Calculations with PBE0@PBE in GPAW are used to find, among 11 crystals that contain chlorine, one with a minimum direct gap of 3.343 eV within 0.200 eV. Each calculation treats a single candidate. The structures used here are those obtained earlier by relaxation with PBEsol.

The following table lists the candidates together with the mean atomic mass of each, already known.

```
candidate    structure  mean atomic mass (u)
LiNbCl6            R-3                  39.1
Cs2YAgCl6        Fm-3m                  67.5
CsRbPbCl6        F-43m                  70.9
AgBiSCl2          Cmcm                  84.0
NaClO4            Cmcm                  20.4
Li4NCl            R-3m                  12.9
CsRbBa2Cl6      P4/mmm                  70.6
BaCl2             Pnma                  69.4
LaBi2ClO4       P4/mmm                  82.0
BaAlGaCl2O3      P-62c                  44.1
SrClF           P4/nmm                  47.4
```

In earlier results for crystals that contain chlorine, the mean atomic mass and the minimum direct gap mostly move in opposite directions, a higher mean atomic mass corresponding to a smaller minimum direct gap. This trend directs the search.

The first calculation, for BaCl2, yields a minimum direct gap of 7.100 eV. Since the value is too high, the search moves to a higher mean atomic mass and takes AgBiSCl2 (84.0 u), which yields 2.904 eV. A straight line through the last two results places the target at a mean atomic mass of about 82.5 u. Of the remaining candidates, LaBi2ClO4 comes nearest (82.0 u), and it gives 3.418 eV. This crystal is therefore the one sought, and the search ends.